The aim is to find, among 12 crystals of three elements, a crystal whose band gap is 1.89 eV to within 0.20 eV. The band gap was computed with PBE in GPAW 26.7.0, one candidate at a time. The geometries entering these calculations come from a prior relaxation with r2SCAN.

Before the search, the mean atomic mass of each candidate was already available. It is listed below.

| candidate | mean atomic mass (u) |
|---|---|
| ZnSiP2 (I-42d) | 38.9 |
| Pb4TeSe3 (Pm-3m) | 149.2 |
| NaNO2 (Imm2) | 17.2 |
| MgHgSe2 (P3m1) | 95.7 |
| Y2Si2O7 (C2/m) | 31.5 |
| SiS2O6 (P2_1/c) | 20.9 |
| Sc6GaTe2 (P-62m) | 66.1 |
| In2TeS2 (I4/mmm) | 84.3 |
| MgZn3O4 (I-42m) | 35.6 |
| BaTiO3 (P4mm) | 46.6 |
| CsCu2Cl3 (Cmcm) | 61.1 |
| Zr3HfO8 (P1) | 48.3 |

Earlier results for crystals of three elements show that those with a higher mean atomic mass mostly have a smaller band gap. We use this to guide the choice of candidates.

The first candidate is Zr3HfO8, whose band gap comes out as 3.71 eV. This is above the target, so we turned to In2TeS2, whose mean atomic mass of 84.3 u is higher. Its result is 0.00 eV. From the last two results, a straight line suggests a mean atomic mass of about 66.0 u. The nearest candidate still available is Sc6GaTe2, with 66.1 u, and its result is 0.00 eV. This is too low, so the next candidate should have a lower mean atomic mass. We chose CsCu2Cl3, with a mean atomic mass of 61.1 u, which gives 1.93 eV. With this result, the crystal is identified after four runs.